This entry looks for the biaxial strain in the (100) plane at which W2Mo2TeSe7 (Pm) has an in-plane stress of 2.77 GPa, within 0.30 GPa. The runs use rev-vdW-DF2 in VASP. Only -1.5, -0.75, +0.75 and +1.5 % can be used as settings.

The first run, at -0.75 %, gives -1.56 GPa. The value so far is too low. It is known that more stretching needs more tensile stress. The next setting is therefore +1.5 %. It gives 2.89 GPa. That is within the allowed distance from 2.77 GPa. The search is complete.